**Search for a target minimum optical phonon frequency in a set of crystals of space group I-42d that contain phosphorus**

Which of 10 crystals of space group I-42d that contain phosphorus has a minimum optical phonon frequency of 60 cm⁻¹, within 10 cm⁻¹? The minimum optical phonon frequency is calculated for one candidate at a time with PBEsol in Quantum ESPRESSO. Values of the bulk modulus, known from earlier calculations, are listed for all candidates below.

\begin{tabular}{lr}
\hline
candidate & bulk modulus (GPa) \\
\hline
NaPN2 & 134 \\
ZnGeP2 & 84 \\
B2PN & 243 \\
Al2AsP & 79 \\
In2AsP & 61 \\
CuPN2 & 229 \\
AgPN2 & 200 \\
CuGeP2 & 95 \\
CdGeP2 & 74 \\
LiPN2 & 138 \\
\hline
\end{tabular}

The selection is guided by a trend seen in earlier results for crystals of space group I-42d that contain phosphorus: those with a higher bulk modulus tend to have a higher minimum optical phonon frequency.

The first candidate is CuPN2, with a minimum optical phonon frequency of 121 cm⁻¹.

Since the value exceeds the target, the next candidate has a lower bulk modulus. This is AgPN2 (200 GPa), which yields 95 cm⁻¹.

The last value being too high, LiPN2 follows, with a lower bulk modulus of 138 GPa. It returns 316 cm⁻¹.

For LiPN2, the result departs from the target despite the trend, which indicates that factors other than bulk modulus play a part. The search goes on. Being too high, the last result points to a lower bulk modulus. In2AsP, with 61 GPa, is calculated next and gives 54 cm⁻¹.

The result for In2AsP, 54 cm⁻¹, is within tolerance, completing the search after four runs.